I looked for the biaxial strain in the (10-10) plane that brings the mean nearest-neighbour distance of ZnO (wurtzite) to 1.9526 Å, within 0.0010 Å, using SCAN+rVV10 in VASP 6.6.1. Only -2.4, -1.2, 0, +1.2 and +2.4 % are available as settings for the runs, so intermediate values can't be checked directly.

Starting at 0 %, the result is 1.9653 Å. The current value is too high, and stretching a crystal usually moves its atoms apart. That makes -1.2 % the sensible next step. It gave 1.9586 Å.

A straight line through the last two runs hits the target at about -2.3 %. The nearest setting available is -2.4 %, which gives 1.9526 Å. That's within the tolerance, so the search is done.